## Screening crystals of four elements for a target maximum zone-centre phonon frequency without LO shift

We search 13 crystals of four elements for one with a maximum zone-centre phonon frequency without LO shift of 632.3 cm⁻¹ (to within 20.0 cm⁻¹), calculating candidates one by one with MACE-MPA-0 in MACE 0.3.16.

Earlier calculations give the volume per atom of each candidate, listed below.

```
candidate,structure,volume per atom (Å³)
Hf4Al6CuAu,C2/m,17.16
BaSr2Nb3O9,P4/mmm,13.81
LaYCO,R3m,17.15
RuSnPb2O6,I4/m,13.34
TaWMo2P4,Pmm2,14.46
MgZnAl4Te8,F-43m,28.75
ZnCdNiO3,Imm2,13.73
BaCa2PbS,P4/mmm,36.03
VMoGe3As,Cm,15.31
BaNbAl2O6,I-42m,11.08
AlSb2AsP2,I-4m2,27.08
ZrNbGeO6,P3m1,11.71
Sr3ZrSn2O9,Cmmm,14.18
```

In earlier results for crystals of four elements, candidates with a larger volume per atom were mostly those with a lower maximum zone-centre phonon frequency without LO shift. This informs which one we try next.

1. Hf4Al6CuAu comes first, and its maximum zone-centre phonon frequency without LO shift is 420.9 cm⁻¹.
2. The result is below the target. Next is BaNbAl2O6, with a smaller volume per atom of 11.08 Å³, giving 672.1 cm⁻¹.
3. The last two results point, on a straight line, to a volume per atom of about 12.04 Å³. The nearest remaining crystal is ZrNbGeO6, with 11.71 Å³, giving 678.4 cm⁻¹.
4. The result for ZrNbGeO6 moved away from the target, against the rule of thumb, so the volume per atom is not all that counts. We continue the search. To bring the value down, the search moves to a larger volume per atom and takes ZnCdNiO3 (13.73 Å³), which gives 486.7 cm⁻¹.
5. Fitting a straight line to the last two results gives a volume per atom near 12.20 Å³. Running RuSnPb2O6, at 13.34 Å³, yields 630.8 cm⁻¹.

This crystal fits the search, and no further candidates need to be checked.